**Search over pressure for a target shortest interatomic distance of CdTe (zinc blende)**

Target: a shortest interatomic distance of 2.756 Å (tolerance 0.007 Å) for CdTe (zinc blende), to be reached by adjusting the pressure. Method LDA, code unnamed. The available settings are -2, -1, 0, 0.9, 2.1, 4.5, 9, 15, 22.5 and 30 GPa, and runs at any other setting are not possible.

The search begins at 0 GPa, which gives 2.775 Å. Pressure usually brings the atoms closer together. With the value too high, 4.5 GPa is the next setting, and it yields 2.701 Å.

From the last two runs, a linear estimate gives roughly 1.16 GPa. The closest setting that can be used is 0.9 GPa. It yields 2.758 Å. That meets the target of 2.756 Å. Search complete.